We ask which of 13 crystals that contain yttrium has an effective electron mass of 0.48 mₑ, within 0.03 mₑ. We compute the effective electron mass for one candidate at a time with r2SCAN in VASP 6.6.1. The table gives the minimum direct gap of the candidates, taken from earlier calculations.

```
candidate  structure  minimum direct gap (eV)
Cs2NaYCl6      Fm-3m                    5.651
LaYAl2O6       I-42m                    4.180
YSc4Al2N7         Cm                    1.561
LaYAl2O6          R3                    4.775
YScGa4N6          Cm                    3.140
YSc2AlO6         R32                    4.143
YScAl2O6      P2_1/c                    3.891
YScB2S6          R-3                    2.373
YAlO3       P6_3/mmc                    4.705
YAuO2       P6_3/mmc                    3.083
Y3AlN4            Cm                    2.256
Ba2YInSe5     Cmc2_1                    1.624
YAgS2           P3m1                    2.692
```

The choice of candidates follows a trend in earlier results for crystals that contain yttrium. There, a larger minimum direct gap mostly comes with a larger effective electron mass.

We start with YSc2AlO6, which gives 0.56 mₑ. Since the value is above the target, we try YScGa4N6, with a smaller minimum direct gap of 3.140 eV. This gives 0.48 mₑ. The search is complete after two runs, as this crystal meets the target within the tolerance.